We look for the thickness of a film with (110) faces at which the band gap of CdS (zinc blende) reaches 1.37 eV, within 0.02 eV, and answer this with LDA calculations in VASP. All structures have already been relaxed with PBE, and we use them as they are. At present the workflow accepts just the settings 6.3, 10.5, 14.6 and 18.8 Å.

The first result is 1.14 eV, at 18.8 Å. Because the first run starts at the end of the available range and falls short of the target, the search continues only on the remaining side. Setting 10.5 Å follows and yields 1.38 eV. This is within the tolerance, so the search ends.